## WSiGe (I4mm) and strain along [110] under uniaxial stress: a step-by-step search for a wanted density

This search asks which strain along [110] under uniaxial stress gives WSiGe (I4mm) a density of 10.920 g/cm³, with a tolerance of 0.010 g/cm³. The answer comes from a series of calculations with PBE in VASP 6.6.1. Only -3.6, -2.4, -1.2 and 0 % are available as settings for the runs, and any answer must be chosen from among them.

To get started, we calculate at 0 % and obtain 10.824 g/cm³. Since the result so far is too low and since stretching a crystal usually lowers its density, the sensible next step is -2.4 %. Running it gives 11.007 g/cm³.

If we draw a straight line through the two most recent results, it meets the target near -1.3 %. We therefore run at -1.2 %, the closest available setting, and get 10.916 g/cm³. The result lies within the tolerance, which means the search is finished. Reaching 10.920 g/cm³ took three runs.